### Finding the thickness of a film with (001) faces at which HfPdSi (Pnma) reaches the wanted surface energy

I wanted to find the thickness of a film with (001) faces at which HfPdSi (Pnma) has a surface energy of 2.606 J/m² (tolerance 0.010 J/m²), so I ran VASP 6.6.1 with PBEsol at several settings. The settings available to me are 3.8, 7.5, 11.3 and 15 Å, and nothing in between.

The first calculation was at 15 Å. It came out at 2.646 J/m². The value from my first run was too high, and that run had used the last setting available in that direction. That left one side only, so I tried 7.5 Å and got 2.609 J/m². That falls within the tolerance, so I did not need further runs. It took two runs in all.